Here we search for the share of Al replaced by Ga that brings the Poisson's ratio of Al2AsP (Pmn2_1) to 0.271 within 0.001, using PET-OMAD-S in UPET 0.3.1. Our choice is restricted to 0, 25, 50, 75 and 100 %, because these are the only settings at which a run can be done.

The starting run at 25 % comes out at 0.274.
Since the result is too high and one run gives no direction, we add a run at 50 %. It gives 0.269.
Between 25 % and 50 % there is no further setting to try, and neither of them comes within the tolerance of the target, even though 0.271 lies between their results. The closer one is 50 %, giving 0.269. Drawing a straight line between the two results, the target is reached at about 40 %.